We searched for the biaxial strain in the plane normal to [001] that brought the shortest interatomic distance of CdS (zinc blende) to 2.515 Å, to within 0.001 Å, using PBEsol calculations in the unnamed code. Only a fixed set of settings was available for the simulations: -3, -2.5, -2, -1.5, -1, -0.5, 0, +1, +1.5, +2, +2.5 and +3 %.

Starting at -3 %, the calculation returned 2.509 Å. The value so far was too low. Since stretching a crystal usually moves its atoms apart, the next run used -2.5 %, which gave 2.511 Å. A linear estimate from the last two runs put the target near -1.50 %, so the run was made at -1.5 %, the closest setting available. It gave 2.515 Å. With that, the target of 2.515 Å was met, and the search stopped.

Each run mentioned above is listed here in the order in which it was done.

```
strain (%),shortest distance (Å)
-3,2.509
-2.5,2.511
-1.5,2.515
```